## Locating the strain along [100] under uniaxial stress at which In2SbN (Cm) reached the desired mean nearest-neighbour distance

The search concerned In2SbN (Cm): at which strain along [100] under uniaxial stress would its mean nearest-neighbour distance be 2.3317 Å, within 0.0008 Å? It was carried out with PET-MAD-S 1.6 in UPET. No settings other than -3.6, -2.4, -1.2 and 0 % could be used for the runs.

The first run, at -1.2 %, gave 2.3367 Å. Because stretching a crystal usually moves its atoms apart, and the value up to this point was too high, -3.6 % was taken as the next setting. It yielded 2.3266 Å.

A straight line through the two most recent runs met the target at roughly -2.4 %. Since -2.4 % was the nearest available setting, it was taken next. It gave 2.3312 Å. Since the value was within the tolerance, the search concluded, having required three runs in all.